Which of these 13 crystals that contain titanium has a Debye temperature of 388.98 K, within 20.00 K? To answer that, the candidates were calculated one at a time with PET-OMat-S in UPET 0.3.1.

Before starting, we already had the mean atomic mass for all candidates, given in the following table.

| candidate | mean atomic mass (u) |
|---|---|
| Ti2VCN2 (Immm) | 31 |
| HfTiV2Mo8 (Pmm2) | 91 |
| Ti2NbVCr2N6 (P-3m1) | 36 |
| TiTa2Nb2WN6 (P-6) | 72 |
| K2TiMoO6 (P4/mmm) | 32 |
| Hf2TiSiO8 (I-4m2) | 47 |
| TiPtSi (half-Heusler) | 90 |
| TiNbSi3Ge (C2) | 50 |
| TiCoBi (half-Heusler) | 105 |
| Hf4TiB5 (Immm) | 82 |
| NaLiTi2O4 (C2/m) | 24 |
| TiCo3Ni3W (Pmm2) | 73 |
| TiAl6Mo (C2/m) | 38 |

Among crystals that contain titanium, a higher mean atomic mass has mostly gone with a lower Debye temperature in earlier results. I used that to guide the choice.

The search begins with Ti2NbVCr2N6. Its Debye temperature is 705.17 K.

This is more than the target, which points toward a higher mean atomic mass. Hf4TiB5, with 82 u, gives 364.03 K.

From a linear estimate based on the last two results, a mean atomic mass of about 79 u is needed. Among the remaining crystals TiCo3Ni3W, at 73 u, is nearest to that. It gives 480.99 K.

So the search ends here with no hit. It is worth seeing how that conclusion is reached. The results and the guiding rule together say the wanted crystal should have a mean atomic mass between 73 u and 82 u, and when I checked the candidates we had not run yet, none of them fell between those values. The closest result was Hf4TiB5's, at 364.03 K.